# Search over the share of W replaced by Au for a target lattice parameter a of W (bcc)

For W (bcc), the share of W replaced by Au giving a lattice parameter a of 3.3024 Å (within 0.0060 Å) is determined by a series of PET-OMat-S runs in UPET 0.3.1. Calculations are available for 0, 25, 50, 75 and 100 % only.

Starting at 50 %, a value of 3.2299 Å is obtained.
Too low a value is obtained, so a second run is made at 0 % to establish the direction. The result is 3.1859 Å.
The value moved away from the target with the last step. The setting is taken to the other side, to 100 %, and gives 3.3022 Å.
The target of 3.3024 Å is met within the tolerance, and the search is stopped.